Reaching a set volume per atom in GaInP2 (R3m) by adjusting the biaxial strain in the (0001) plane

At which biaxial strain in the (0001) plane does the volume per atom of GaInP2 (R3m) come to 22.894 Å³, within 0.070 Å³? Calculations with PBE in VASP answer this. Results are available for -2, -1, 0, +1 and +2 %, and nowhere in between.

The first run, at +2 %, gives 24.357 Å³. So far the result is too high, and stretching a crystal usually gives it more volume. This points to 0 % as the next setting. It gives 23.625 Å³. A straight line through the last two runs reaches the target at about -2.0 %. The nearest available setting is -2 %, which gives 22.915 Å³. That result is close enough to 22.894 Å³, and the search stops after three runs.